I sought the uniaxial strain along z at which the volume per atom of W (bcc) reaches 15.66 Å³ within 0.03 Å³, using PBE calculations in the unnamed plane-wave code. Calculations can be carried out only at the following settings: -3, -2.5, -2, -1.5, -1, -0.5, 0, +0.5, +1, +1.5, +2, +2.5 and +3 %.

I started the search at -2 %, which gave 15.81 Å³. It is known that stretching a crystal usually gives it more volume. As my value so far was too high, I moved to -3 %, where the calculation gave 15.65 Å³. This is close enough to 15.66 Å³ to fall within the tolerance, so no further runs were needed.